### Which of the crystals of four elements has the wanted volume per atom?

The task is to find which of 12 crystals of four elements has a volume per atom of 10.856 Å³, within 0.600 Å³. The volume per atom is calculated one candidate at a time with LDA in CP2K 2026.2. Before starting, we already had the mean atomic mass for all candidates, given in the following table.

\begin{tabular}{lrr}
\hline
candidate & structure & mean atomic mass (u) \\
\hline
AlGaB2N4 & Amm2 & 22 \\
Ga2B2PN3 & Pmm2 & 29 \\
Ga5InSb3As3 & Cm & 88 \\
MgCd2Se2S & Imm2 & 73 \\
Ge5Te2Se2S & Cm & 81 \\
RbKGe2O3 & R-3m & 45 \\
GaAg2BS4 & I-4 & 53 \\
Cr4AlGaC2 & P-6m2 & 41 \\
ZrSnTe2S2 & P3m1 & 88 \\
Al2GaSb2As & Imm2 & 74 \\
YAg2B2C & I4/mmm & 56 \\
AlGaIn2N4 & P-42m & 48 \\
\hline
\end{tabular}

The choice is guided by earlier results for crystals of four elements: in those, a higher mean atomic mass mostly came with a larger volume per atom.

1. For the first run I took YAg2B2C, and the result is 13.066 Å³.
2. The result is above the target. I therefore moved to a crystal with a lower mean atomic mass, namely AlGaIn2N4 (48 u), which gives 12.820 Å³.
3. Too high, so the next choice is a crystal whose mean atomic mass is lower. That is Cr4AlGaC2, at 41 u, and it comes out at 10.479 Å³.

This is close enough to the target of 10.856 Å³, so the search ends here, after three runs.